Among 13 crystals of space group P4/mmm, I looked for one with a maximum zone-centre phonon frequency without LO shift of 171.30 cm⁻¹ (within 20.00 cm⁻¹), calculating the candidates one after another with PET-OMat-S in UPET. From earlier calculations, the bulk modulus of each candidate is already known:

```
candidate	bulk modulus (GPa)
LaFeSO2	121
AlNi6Au	183
VCoSi2	181
Ta2VMo3	219
FeCoPd2	153
Y2CoAg	71
HfAlC2	199
Cs2InAuI6	18
ZnNi	149
GaCo2NiN	196
MgTaPt2	153
GeSnTeS	55
Ca2SnPI3	32
```

Earlier results for crystals of space group P4/mmm show that those with a higher bulk modulus mostly have a higher maximum zone-centre phonon frequency without LO shift, which helps guide the choice of the next candidate. For the first candidate, MgTaPt2, the calculated maximum zone-centre phonon frequency without LO shift is 289.15 cm⁻¹. As the result lies above the target, the search continues with LaFeSO2, where the bulk modulus is lower at 121 GPa, and obtains 443.83 cm⁻¹. The result for LaFeSO2 moved away from the target, against the rule of thumb, so the bulk modulus is evidently not all that matters. The search continues regardless. Being too high, this calls for a candidate with a bulk modulus that is lower. Cs2InAuI6, at 18 GPa, gives 133.07 cm⁻¹. A straight line through the last two results puts the target at a bulk modulus of about 31 GPa. Of the remaining candidates, Ca2SnPI3 comes closest at 32 GPa, and it gives 186.39 cm⁻¹. This is the one we were after, which ends the search after four runs.